The search asks which of 14 films with (100) faces has an ionisation energy of 9.22 eV, within 0.20 eV. The ionisation energy is calculated with HSE06@PBE in GPAW, one candidate at a time. The geometries come from an earlier relaxation with PBE and were kept as they were for the present calculations. The following table lists the candidates together with their band gap, which earlier calculations had already provided.

| candidate | crystal structure | film | band gap (eV) |
|---|---|---|---|
| LiSiNO(100) | Pca2_1 | 10.5 Å | 5.02 |
| Ga6AsP5(100) | C2 | 5.9 Å | 1.00 |
| Y2Si3N4O3(100) | P-42_1m | 3.8 Å | 3.85 |
| Al2Ga3AsP4(100) | Imm2 | 5.9 Å | 1.14 |
| SnO2(100) | rutile | 12.1 Å | 2.74 |
| GeSnO4(100) | Pmn2_1 | 4.6 Å | 1.49 |
| YAl3N4(100) | C2/m | 9.9 Å | 2.32 |
| Na5I2Cl3(100) | C2/m | 6.1 Å | 4.04 |
| GaAlAs2(100) | P-4m2 | 6.1 Å | 0.92 |
| MgSiO3(100) | C2/m | 6.3 Å | 6.59 |
| GeO2(100) | rutile | 15.6 Å | 3.32 |
| YAlGaN3(100) | P2_1 | 15.3 Å | 3.05 |
| ZrHfO4(100) | I-4m2 | 8.1 Å | 5.86 |
| AlGa2As2P(100) | Imm2 | 4.0 Å | 2.57 |

The choice of candidates followed a trend seen in earlier results for films with (100) faces, where a larger band gap mostly comes with a higher ionisation energy.

For LiSiNO(100), the first crystal tried, the result is 7.00 eV.

The value falls short, so MgSiO3(100) is calculated next, as its band gap of 6.59 eV is larger. This gives 9.10 eV.

At 9.10 eV, the result for MgSiO3(100) is close enough to 9.22 eV, and the search stops after two runs.